This section looks for the strain along [010] under uniaxial stress that gives SiSn (Pmma) a volume per atom of 27.63 Å³, within 0.02 Å³. All runs use PBE in GPAW 26.7.0. Calculations are available only at -3, -2, -1 and 0 %.

Run 1 is at -2 % and gives 27.33 Å³. A result that is too low calls for a change of setting. The change is chosen because stretching a crystal usually gives it more volume. 0 % is taken next. It yields 27.63 Å³. This is within the tolerance. The search ends here.